Search over 15 crystals that contain germanium for a minimum direct gap of 4.53 eV within 0.20 eV. Method: GLLB-SC in GPAW 26.7.0, one candidate per run. All structures had been relaxed with PBE first.

Known mean atomic mass of each candidate:

| candidate | structure | mean atomic mass (u) |
|---|---|---|
| Ge3N4 | Fd-3m | 39.1 |
| Si2GeN4 | Pm | 26.4 |
| GeO2 | Pbcn | 34.9 |
| Sc2GeS4 | I-4m2 | 41.5 |
| Hf3GeO8 | C2 | 61.3 |
| Si3Ge3N8 | R3 | 29.6 |
| CsGeBr3 | R3m | 89.1 |
| GeSnSe2 | R3m | 87.3 |
| SiGe5N8 | F-43m | 35.9 |
| Ge2SeS | Pmm2 | 64.1 |
| Si3Ge2SnN8 | Pm | 32.9 |
| SiGe | wurtzite | 50.4 |
| TiPtGe | half-Heusler | 105.2 |
| TiGeO4 | Cmmm | 30.7 |
| HfTi2GeO8 | Imm2 | 39.6 |

Earlier results for crystals that contain germanium show that those with a higher mean atomic mass mostly have a smaller minimum direct gap. This guides the choice.

Start with TiPtGe: 2.23 eV. Too low. Next is GeSnSe2, whose mean atomic mass is lower (87.3 u). Result: 0.56 eV. GeSnSe2 contradicts the rule of thumb, moving away from the target. The mean atomic mass is not all that counts, and the search goes on. With the result below the target, we turned to Sc2GeS4, whose mean atomic mass of 41.5 u is lower, and found 1.68 eV. Too low, hence Si2GeN4, with mean atomic mass 26.4 u, which is lower. It gives 5.55 eV. A linear estimate places the target near a mean atomic mass of 30.4 u. Of the remaining candidates, TiGeO4 (30.7 u) is closest and yields 3.07 eV. Below the target, so a lower mean atomic mass is needed: Si3Ge3N8, at 29.6 u, gives 4.60 eV. This matches 4.53 eV within the tolerance, so this crystal is the one looked for.